We screen 11 crystals that contain lithium for a band gap of 6.47 eV, allowing 0.20 eV, with sequential HSEsol calculations in VASP 6.6.1. A preceding relaxation with PBEsol provides the crystal structures used here.

All candidates come with a known mean atomic mass, given in the following table.

| candidate | structure | mean atomic mass (u) |
|---|---|---|
| NaLi2Sb | Heusler | 39.66 |
| Li3HF2 | C2/c | 9.97 |
| Li2CrO4 | Cmcm | 18.55 |
| LiMnPO4 | Pnma | 22.41 |
| LiAl4Cu3O8 | C2 | 27.09 |
| LiZnPSe4 | I-4 | 59.88 |
| LiAlO2 | P4_12_12 | 16.48 |
| Li2O | Pn-3m | 9.96 |
| LiAl4Ag3O8 | C2 | 35.40 |
| NaLiMn3O6 | C2 | 26.43 |
| LiCl | rock salt | 21.20 |

The choice of candidates follows a trend seen in earlier results for crystals that contain lithium. In these, a higher mean atomic mass usually comes with a smaller band gap. Our first calculation, for LiZnPSe4, gives 2.51 eV. This is too low, so we turn to a crystal with a lower mean atomic mass: LiAl4Ag3O8, with a mean atomic mass of 35.40 u, gives 2.75 eV. To bring the value up, we move to Li3HF2, which has a lower mean atomic mass (9.97 u). Its result is 7.59 eV. A straight line through the last two results puts the target at a mean atomic mass of about 15.85 u. Of the remaining candidates, LiAlO2 comes closest (16.48 u) and gives 6.37 eV. This crystal fulfils the criterion, which concludes the search.